To find which of 16 crystals that contain nickel reaches a volume per atom of 14.087 Å³ within 0.300 Å³, the candidates are calculated one after another with the unnamed code at the HSE06 level. The table below gives the mean atomic mass of each candidate, which is known beforehand.

```
candidate	mean atomic mass (u)
NiAgPd4Sn2 (Pmmm)	103.7
BaNiF6 (R-3m)	38.8
NiPd2Sn (P4/mmm)	97.6
Al4Ni3Ru (P4/mmm)	48.1
ZrNi6Si4 (P-6m2)	50.5
NiAuPdSn (P3m1)	120.2
SrTaNiAs2 (I-4m2)	95.4
GaNi4Ge3 (Im-3m)	65.3
Ni2B (I4/mcm)	42.7
Ni3Pd3C2 (C2)	64.9
TaNiGe (P6_3mc)	104.1
Zr3TiNi4Ge4 (P-43m)	70.6
NiGe (P6/mmm)	65.7
TiAl3Ni2 (P-3m1)	41.0
NiCuO2 (R-3m)	38.6
NiPdGe (P4/nmm)	79.2
```

Earlier results for crystals that contain nickel show that those with a higher mean atomic mass mostly have a larger volume per atom, and this trend guided the choice of candidates.

Calculated first, Al4Ni3Ru has a volume per atom of 12.121 Å³. The value lies below the target, which points to a candidate whose mean atomic mass is higher. For NiGe, with 65.7 u, the result is 13.811 Å³. The crystal thus satisfies the requirement, and the search concluded after two runs.